The question is at which biaxial strain in the (001) plane the minimum direct gap of SiGe5N8 (I-4) reaches 2.54 eV, within 0.03 eV. This can be answered with calculations using PBEsol in VASP 6.6.1. Runs can be set up at -2.4, -1.2, 0, +1.2 and +2.4 %, but not at any setting other than these.

Starting at 0 %, the calculation gives 2.30 eV. The result falls short of the target, but one point gives no direction. A run at +1.2 % gives 2.16 eV. The linear estimate from the last two runs is about -2.1 %. The nearest setting I can use is -2.4 %, and it gives 2.53 eV. That counts as a match for the target, and the search is finished after three runs.